### Tuning the mean nearest-neighbour distance of W (bcc) through the share of W replaced by Ag

The aim of this part of the work was to locate the share of W replaced by Ag for which the mean nearest-neighbour distance of W (bcc) equals 2.7522 Å within a tolerance of 0.0020 Å. The calculations were carried out with PBEsol in Quantum ESPRESSO 7.5. Since runs are possible only at 0, 25, 50, 75 and 100 %, the answer is restricted to these values.

We began at 25 %, where the calculation yields 2.7455 Å. The result lies below the target. Because one run alone does not indicate the direction of change, we carried out a second calculation at 50 %, which yields 2.7510 Å. The result is thus within the tolerance, and the search concluded after two runs in total.